For GaP (zinc blende), the biaxial strain in the (001) plane required for a minimum direct gap of 2.436 eV within 0.010 eV is located by successive r2SCAN runs in VASP. Calculations are available only at the following settings: -2.4, -1.2, 0, +1.2 and +2.4 %.

The search starts at +1.2 %, giving 2.128 eV. This is below the target. A second run at -1.2 % establishes the direction and gives 2.410 eV. The step went the right way but fell short. A run further on, at -2.4 %, yields 2.479 eV. The search ends without a match. Adjacent settings -2.4 % and -1.2 % bracket the target of 2.436 eV, yet both results fall outside the tolerance. The nearest result is 2.410 eV, from -1.2 %, and a straight line between the two reaches the target near -1.7 %.